**Adjustment of strain along [111] under uniaxial stress toward a set uniaxial stress for C (diamond)**

The aim was to find the strain along [111] under uniaxial stress at which the uniaxial stress of C (diamond) reached 25.4 GPa, within 3.0 GPa. Calculations with r2SCAN+D4 in the unnamed plane-wave code were used. Runs were possible only at -2.4, -1.2, +1.2 and +2.4 %.

The search started at -2.4 %, which gave -32.0 GPa. The last value came out too low. As more stretching needs more tensile stress, the appropriate side was clear, and -1.2 % produced -15.5 GPa.

The value approached the target without reaching it, so +2.4 % was tried next. It returned 27.5 GPa. This was close enough to 25.4 GPa to end the search. In total it took three runs.

All runs described above are listed below in the order in which they were made.

| strain (%) | uniaxial stress (GPa) |
|---|---|
| -2.4 | -32.0 |
| -1.2 | -15.5 |
| 2.4 | 27.5 |